Target: a volume per atom of 23.41 Å³ for GaAs (zinc blende), within 0.03 Å³. The biaxial strain in the (001) plane is varied. Runs use MACE-MPA-0 in MACE. Runs are available only at -3, -2, -1 and 0 %.

First run: 0 %, giving 23.63 Å³.

The value is too high, and stretching a crystal usually gives it more volume. So -2 % comes next. It gives 23.24 Å³.

A linear estimate from the last two runs puts the target at about -1.1 %. The next run is at -1 %, the nearest setting. Result: 23.43 Å³.

This meets the target of 23.41 Å³. No further runs.

For reference, the table repeats all runs in the order they were carried out.

\begin{tabular}{lr}
\hline
strain (\%) & volume per atom (Å³) \\
\hline
0 & 23.63 \\
-2 & 23.24 \\
-1 & 23.43 \\
\hline
\end{tabular}